From a set of 13 crystals that contain chlorine, a crystal with a maximum zone-centre phonon frequency without LO shift of 1626 cm⁻¹ (tolerance 5 cm⁻¹) is sought. The calculations are carried out with PBEsol in VASP 6.6.1, for one candidate at a time.

The mean nearest-neighbour distance of each candidate is known from earlier calculations and is listed below.

<table>
<tr><th>candidate</th><th>mean nearest-neighbour distance (Å)</th></tr>
<tr><td>Ca2PCl (P3m1)</td><td>2.779</td></tr>
<tr><td>Ca3SbCl3 (Pm-3m)</td><td>2.944</td></tr>
<tr><td>Na4TlBrCl4 (R-3m)</td><td>2.869</td></tr>
<tr><td>K3BrCl2 (P-3m1)</td><td>3.158</td></tr>
<tr><td>Cs2TiCl6 (Fm-3m)</td><td>2.621</td></tr>
<tr><td>Cu2ClF (P4/mmm)</td><td>2.231</td></tr>
<tr><td>Cu3TeS3Cl (R3m)</td><td>2.294</td></tr>
<tr><td>SnBN2Cl (I-4m2)</td><td>1.784</td></tr>
<tr><td>CuAgCl2 (R-3m)</td><td>2.556</td></tr>
<tr><td>Na3BrCl2 (P-6m2)</td><td>2.843</td></tr>
<tr><td>LaCl3 (P6_3/m)</td><td>2.916</td></tr>
<tr><td>Cs3As2Cl9 (P-3m1)</td><td>2.686</td></tr>
<tr><td>K2InAgCl6 (Fm-3m)</td><td>2.748</td></tr>
</table>

Among crystals that contain chlorine, earlier results indicate that a larger mean nearest-neighbour distance mostly goes with a lower maximum zone-centre phonon frequency without LO shift. The choice of candidates follows this trend.

The search begins with K3BrCl2, for which the calculated maximum zone-centre phonon frequency without LO shift is 176 cm⁻¹.

Too low. The search turns to SnBN2Cl, whose mean nearest-neighbour distance of 1.784 Å is smaller, and finds 1628 cm⁻¹.

This lies within the tolerance around the target of 1626 cm⁻¹, so this crystal is the one sought. The search required two runs.